The task was to identify, among 12 crystals that contain lutetium, a crystal with a maximum zone-centre phonon frequency without LO shift of 83 cm⁻¹ ± 20 cm⁻¹. I calculated candidates one by one using PBE in VASP 6.6.1.

Earlier calculations provide the bulk modulus for all candidates. I list them here.

```
candidate     structure  bulk modulus (GPa)
LuZnAlPd          F-43m               99.73
LuPtBi     half-Heusler               93.14
LuN           rock salt              180.14
LuGaIn2O6         P-6m2              151.50
LuAlGa2O6            R3              173.62
LuYV2O8           I-4m2              132.36
LuHg          CsCl type               70.72
LuYO3              P3m1              146.18
NaLuO2         I4_1/amd              108.30
GdLuO3             P3m1              141.57
LuAu          CsCl type               94.64
LuTaO4            I-4m2              167.95
```

For crystals that contain lutetium, earlier results show that a higher bulk modulus mostly goes with a higher maximum zone-centre phonon frequency without LO shift, and I choose the next candidate on that basis.

My first calculation was for LuTaO4. It gave 688 cm⁻¹. The result is above the target. Next came LuAu, with a lower bulk modulus of 94.64 GPa, which gave 81 cm⁻¹. This crystal is the one I was looking for.